**How we picked a crystal by its minimum direct gap from crystals of space group P6_3mc**

Among 8 crystals of space group P6_3mc, we looked for a crystal whose minimum direct gap came to 4.0 eV, to within 0.1 eV, running HSEsol in VASP 6.6.1 for one candidate at a time. The geometries came from an earlier relaxation with r2SCAN. The table below gave the mean atomic mass of each candidate, known before the search started.

```
candidate  mean atomic mass (u)
TiGeO4                       31
SiC                          20
GeSnO4                       43
HfGeO4                       53
GeC                          42
Zn3SeS2                      57
KSnAs                        78
ZnS                          49
```

The choice was guided by earlier results for crystals of space group P6_3mc, where those with a higher mean atomic mass mostly had a smaller minimum direct gap.

The search began with Zn3SeS2, at 2.7 eV. To bring the value up, the next pick had a lower mean atomic mass. It was GeSnO4, whose mean atomic mass was 43 u, and the result was 4.0 eV. That matched 4.0 eV, which made this the crystal we had been after.